Which biaxial strain in the (001) plane gives MgZnO2 (P-4m2) the volume per atom we want

Here's the question. At what biaxial strain in the (001) plane does the volume per atom of MgZnO2 (P-4m2) reach 12.29 Å³, within 0.01 Å³? We answer it with PBE calculations in GPAW. Runs are possible at -0.5, 0, +0.5 and +1 %. That's the full list.

First run: 0 %. Result: 12.26 Å³.

So far the value is too low. We know that stretching a crystal usually gives it more volume. So the next setting is +1 %. It gives 12.31 Å³.

Put a straight line through those two points. The target sits at roughly +0.60 %. We run +0.5 %, the nearest setting, and get 12.29 Å³.

That is within the tolerance. We stop here.

Here are all the runs, in the order we made them.

| strain (%) | volume per atom (Å³) |
|---|---|
| 0 | 12.26 |
| 1 | 12.31 |
| 0.5 | 12.29 |